At which number of layers does the electron affinity of LiBiBr2Cl2 (Cmmm) come to 3.7 eV, within 0.1 eV? We find out with PBE+D3(BJ) in the unnamed code. We restrict the search to the settings we can compute, which are 1, 2, 3 and 5 layers.

Run one uses 5 layers and yields 4.2 eV. The first run used a setting at one end of the range and gave a value that is too high. Only settings on one side remain. The next run therefore uses 2 layers, which gives 4.0 eV. We are closer but not there. So we continue to 1 layer and get 3.7 eV. The search ends here. 1 layer gives 3.7 eV, which meets the target of 3.7 eV.